Calculations with r2SCAN in the unnamed code are used to determine the pressure at which LiZnAuSn (F-43m) has a change in volume per atom of -6.37 %, to within 0.20 %. Calculations are available only at the following settings: 1.5, 3, 4.5 and 6 GPa.

We begin at 4.5 GPa, where the calculation yields -4.96 %.

Being above the target, this result calls for a second run to fix the direction. At 6 GPa, the value is -6.34 %.

The value falls within the tolerance, and the search stops here, having used two runs.